### Using share of Te replaced by Se to adjust the Debye temperature of AgInTe2 (P-4m2)

Our task is to find the share of Te replaced by Se that brings the Debye temperature of AgInTe2 (P-4m2) to 161.62 K, within 0.90 K. Each trial is a calculation with PBEsol, run in the unnamed code. Runs can only be made at 0, 25, 50, 75 and 100 %.

The search begins at 0 %, and this run gives 157.44 K.

The opening run, at one extreme of the settings, fell short of the target. Because of this, only settings on one side are left. We try 25 % next and obtain 162.23 K.

We are now within the tolerance, and the search is complete.

An interpolation between the runs puts the exact value of 161.62 K at about 21.8 %.